**Screening point defects in crystals that contain silicon by maximum gap near the Fermi level**

We search among 12 point defects in crystals that contain silicon for one with a maximum gap near the Fermi level of 1.6 eV within 0.1 eV, computing one candidate at a time with r2SCAN in GPAW 26.7.0.

We take the change in volume per atom of each candidate from earlier calculations and collect it in the table below.

\begin{tabular}{lrrr}
\hline
candidate & crystal structure & defect & change in volume (\%) \\
\hline
SiC & zinc blende & In-doped, cell of 32 atoms & 3.072 \\
SiGe & zinc blende & B-doped, cell of 32 atoms & -2.603 \\
Rb2SiF6 & Fm-3m & Cl-doped, cell of 36 atoms & 3.225 \\
Si5Ge6Sn & Pm & B-doped, cell of 24 atoms & -3.457 \\
Si3Ge3N8 & P31c & Sb-doped, cell of 28 atoms & 2.796 \\
Si3N4 & Fd-3m & 16.7\% Sb & 11.162 \\
Si2GeC & I-42d & As-doped, cell of 32 atoms & -0.376 \\
Si5GeSn2 & P-42m & In-doped, cell of 32 atoms & 1.365 \\
Si4Ge & Cm & Al-doped, cell of 30 atoms & 0.866 \\
SiGe3O8 & P2/m & 12.5\% Cl & 28.390 \\
Si2GeSn & R3m & Ga-doped, cell of 28 atoms & -1.716 \\
Ru4Si3Ge & R3 & As-doped, cell of 32 atoms & 0.352 \\
\hline
\end{tabular}

For point defects in crystals that contain silicon, earlier results link a larger change in volume per atom with a larger maximum gap near the Fermi level in most cases. The next choice relies on this.

We start with As-doped Ru4Si3Ge. The calculation gives 0.2 eV. Too low. Next comes Cl-doped Rb2SiF6, with a larger change in volume per atom of 3.225 %. We obtain 6.8 eV. A linear estimate from the last two results places the target near a change in volume per atom of 0.961 %. We take Al-doped Si4Ge, the closest remaining candidate at 0.866 %, and obtain 0.7 eV. A straight line through the last two results puts the target at a change in volume per atom of about 1.214 %. Among the remaining candidates In-doped Si5GeSn2 comes nearest (1.365 %), and it gives 0.6 eV. With In-doped Si5GeSn2 we move away from the target despite its change in volume per atom. We keep searching. Since the result is too low, we go to a larger change in volume per atom: In-doped SiC, at 3.072 %, gives 1.7 eV. This crystal is the one the search looks for, and the search ends after five runs.